This study searches for the biaxial strain in the (100) plane that brings the strain normal to the plane of SiGe2C (P-4m2) to 0.5 %, to within 0.1 %, using r2SCAN calculations in GPAW 26.7.0. Runs can be performed at -2, -1, +1 and +2 %, and at no settings in between.

The search begins at −2 %, with a result of 1.1 %. At this point the result is too high. It is known that a crystal that is stretched in a plane usually gets thinner across it. This points the search toward +1 %, where the value is −0.5 %.

A linear estimate from the last two results places the target near −0.9 %, so the next run is at −1 %, the closest available setting. It yields 0.5 %. Since this falls within the tolerance, the search is finished.